Question: at which strain along [110] under uniaxial stress does the volume per atom of ZrHfTi2O8 (P422) reach 10.23 Å³, within 0.01 Å³? Calculations with PBEsol in VASP answer it. The accessible settings are limited to -4.5, -3, -1.5 and 0 %.

First run: 0 %, giving 10.32 Å³. The result so far is too high. As stretching a crystal usually gives it more volume, the search moves to -1.5 %, which yields 10.28 Å³.

A linear estimate from the last two runs gives about -3.4 %. The next run uses the nearest setting, -3 %, and gives 10.23 Å³. The target 10.23 Å³ is met within the tolerance, and the search ends.